Which of 10 crystals of space group I4_1/amd has a density of 20.0 g/cm³, within 0.5 g/cm³? Candidates are calculated one after another with PBE in the unnamed code. For every candidate the mean atomic mass is already available:

```
candidate  mean atomic mass (u)
Al                         27.0
ZrSi2                      49.1
MgH2                        8.8
SiO2                       20.0
Na2Ga                      38.6
ZnRe2                     145.9
Ir                        192.2
GeSn2                     103.3
Os2Si                     136.2
Be2Hg                      72.9
```

Within crystals of space group I4_1/amd, earlier results link a higher mean atomic mass to a higher density in most cases, which guides the choice of candidates.

For Os2Si, the first candidate, the calculation gives 15.9 g/cm³. Since the result falls short of the target, Ir follows, its mean atomic mass being higher at 192.2 u. The result is 19.7 g/cm³. After two runs, Ir is found to meet the target with a result of 19.7 g/cm³.